### Which biaxial strain in the (001) plane gives Si2GeSnO8 (Imm2) the wanted in-plane stress

This search finds the biaxial strain in the (001) plane that gives Si2GeSnO8 (Imm2) an in-plane stress of -4.11 GPa, within 0.80 GPa. Each run is a PBEsol calculation in VASP. No setting other than -2, -1, +1 and +2 % can be run.

A first calculation at -2 % returns -8.56 GPa.

The value so far is too low. Since more stretching needs more tensile stress, the next run uses +1 %, which gives 3.58 GPa.

A straight line through the last two runs reaches the target at about -0.9 %. The nearest available setting, -1 %, gives -4.05 GPa.

This is within the tolerance, so the search ends.